This entry records a search among 11 crystals of space group Pmn2_1 for one with a Debye temperature of 284 K, within 20 K. Candidates are calculated one after another with r2SCAN, using VASP 6.6.1.

The mean nearest-neighbour distance of each candidate, known from earlier calculations, is listed below.

```
candidate  mean nearest-neighbour distance (Å)
Al2AsP                                  2.3909
Cd2TeS                                  2.6201
AlGaPN                                  2.0240
Ag3AsSe4                                2.4520
RuSbAs                                  2.5277
In2SbAs                                 2.6916
GaAlAs2                                 2.4542
AlInAs2                                 2.4943
In2AsP                                  2.5782
GaBPN                                   1.7720
RuAsP                                   2.3453
```

Candidates are picked using a trend seen in earlier results for crystals of space group Pmn2_1, where a larger mean nearest-neighbour distance mostly goes with a lower Debye temperature.

The first candidate is AlInAs2, with a Debye temperature of 312 K. This is too high, so a crystal with a larger mean nearest-neighbour distance is tried next: RuSbAs, whose mean nearest-neighbour distance is 2.5277 Å. It gives 420 K. Against expectation, the value for RuSbAs is further from the target, so the mean nearest-neighbour distance is only part of the picture. As the result is too high, the search moves to a larger mean nearest-neighbour distance, choosing In2SbAs (2.6916 Å). This gives 222 K. A straight line through the last two results puts the target at a mean nearest-neighbour distance of about 2.6403 Å. Of the candidates left, Cd2TeS comes nearest (2.6201 Å), and it gives 185 K. Contrary to the rule of thumb, Cd2TeS takes the value further from the target. Evidently the mean nearest-neighbour distance is not the only factor. As the result is too low, the search moves to a smaller mean nearest-neighbour distance, choosing In2AsP (2.5782 Å). This gives 275 K. This crystal is therefore the one that was looked for, and no further candidates need checking.